**The maximum atomic spin moment across crystals of space group Fm-3m and how to locate a target value**

Using ABINIT with PBEsol, we calculate the maximum atomic spin moment of one candidate at a time until one of the 8 crystals of space group Fm-3m comes within 0.1 μB of 0.6 μB.

From earlier calculations we already know the density of states near the Fermi level of every candidate. These values are collected in the following table.

```
candidate	DOS within 0.2 eV of the Fermi level (states/eV per atom)
K2LiMnF6	0.4
Ni3Pd	1.6
Ba2CoWO6	0.5
Cs2LiMnF6	0.5
K2OsBr6	0.5
GaFe3	0.8
BaSrRu2O6	0.5
Fe3Si	0.8
```

We can use what is known about crystals of space group Fm-3m. In earlier results, those with a higher density of states near the Fermi level mostly had a smaller maximum atomic spin moment, and we choose the next candidate accordingly. We begin with Fe3Si, which gives 2.5 μB. That is too high, so we turn to a crystal with a higher density of states near the Fermi level: Ni3Pd, with 1.6 states/eV per atom. It gives 0.6 μB. Ni3Pd meets the target with 0.6 μB, after two runs.